The question was at which biaxial strain in the (010) plane the band gap of BaTi2PbO6 (Pmm2) would reach 3.314 eV, within 0.009 eV. Calculations with HSE06 in VASP were used to answer it. Relaxation of the crystal structures had been carried out earlier, with PBEsol. Only the settings -1.6, -0.8, 0, +0.8 and +1.6 % were open to calculation.

The value obtained in the first run, at 0 %, was 3.246 eV. As the result lay below the target and the direction was not yet known, a second run was made at +1.6 %. This gave 3.316 eV. Since the value was within the tolerance, the search concluded, having required two runs in all.